Selecting a crystal from crystals that contain nitrogen by its band gap

We search 13 crystals that contain nitrogen for a crystal with a band gap of 3.29 eV, accepting deviations up to 0.09 eV. Each candidate is calculated separately with vdW-DF-cx in SIESTA 5.4.2. The structures used here were not relaxed in the present calculations but had previously been relaxed with PBE.

To guide the search, we use the mean atomic mass, which is known for each candidate and is shown below.

```
candidate    structure  mean atomic mass (u)
Sc5AlN6           P31m                    28
Hf2CN           P4/mmm                    96
Si2GeN4             Cc                    26
MoN          NiAs type                    55
Sc2AlGaInN5         Cm                    37
Nb2WCN2             Cm                    68
ZrSi4GeN8           P1                    28
Lu2ZrS2N2        P-6m2                    76
HfNb2CN2          I4mm                    67
ScGaN2            R-3m                    36
HfTiN             Cmmm                    80
Al2In2BN5          R3m                    36
HfN          rock salt                    96
```

For crystals that contain nitrogen, earlier results indicate that a higher mean atomic mass mostly comes with a smaller band gap, so the next candidate is picked accordingly.

As the first candidate we take Sc5AlN6. Its band gap comes out at 0.73 eV.

The result is below the target, so we continue with Si2GeN4, a candidate with a lower mean atomic mass (26 u), and obtain 3.24 eV.

This crystal thus meets the target within the tolerance, which concludes the search after two runs.